Finding the pressure that gives CdS (P6_3mc) a desired band gap

At which pressure does the band gap of CdS (P6_3mc) come to 2.601 eV, within 0.010 eV? We settle this by calculations with PBE0@PBE in GPAW. Before these calculations, all structures were relaxed with PBE. Calculations are available only at the following settings: 0, 1.5, 3 and 4.5 GPa.

The first run, at 1.5 GPa, gives 2.681 eV. The value is above the target, but a single run does not show the direction, so we try 0 GPa next and obtain 2.607 eV. This is close enough to 2.601 eV to end the search, which took two runs in total.